Biaxial strain in the (001) plane as a means to set the density of Rb2Se (antifluorite)

This section finds the biaxial strain in the (001) plane at which Rb2Se (antifluorite) has a density of 3.353 g/cm³, within 0.007 g/cm³. The runs use PBEsol in Quantum ESPRESSO. The available runs are limited to -1.2, 0, +1.2 and +2.4 %.

The first run, at 0 %, gives 3.306 g/cm³. So far the value is too low. It is known that stretching a crystal usually lowers its density. The search therefore moves to −1.2 %, which gives 3.356 g/cm³. With this, the target is reached. Two runs were needed in total. By interpolation between the runs, 3.353 g/cm³ itself would lie at about −1.13 %.